The task is to find an electronic permittivity of 6.914, within 0.200, among 10 crystals of space group I-4. Candidates are calculated one at a time using PBE in VASP.

For each candidate, the band gap is known from earlier calculations and is shown below.

| candidate | band gap (eV) |
|---|---|
| ZrHfSn2O8 | 3.0 |
| GaPO4 | 4.6 |
| Al2CuAgS4 | 1.6 |
| CsLiTeO4 | 2.9 |
| BaSrZrHfO6 | 3.7 |
| ZnAlGaSe4 | 1.8 |
| AlPO4 | 5.7 |
| BPO4 | 7.3 |
| ZrSi5N8 | 3.3 |
| Si9Sn | 0.6 |

For crystals of space group I-4, earlier results link a larger band gap to a lower electronic permittivity in most cases. Candidates are picked with this in mind.

The first candidate is CsLiTeO4, and its electronic permittivity comes out as 2.603. Too low. The next choice is Si9Sn, whose band gap of 0.6 eV is smaller, and its result is 14.056. A straight line through the last two results puts the target at a band gap of about 2.0 eV. Of the remaining candidates, ZnAlGaSe4 comes nearest (1.8 eV), and it gives 6.928. ZnAlGaSe4 meets the target with 6.928, after three runs.